Question: at which pressure does the lattice parameter a of LaYAl2O6 (P4/mmm) reach 3.6813 Å, within 0.0050 Å? The answer is obtained from MACE-MPA-0+D3(BJ) calculations in MACE. Calculations are available only at 0, 5, 10 and 20 GPa.

Run 1: 0 GPa, result 3.7391 Å.

It is known that pressure usually shortens the lattice parameters. As the value so far is too high, the search continued with 5 GPa. The result was 3.7095 Å.

The straight line through the previous two results meets the target at roughly 9.8 GPa, so the next run is at 10 GPa, the closest setting available. It gives 3.6827 Å.

This is within the tolerance of the target, and the search ends.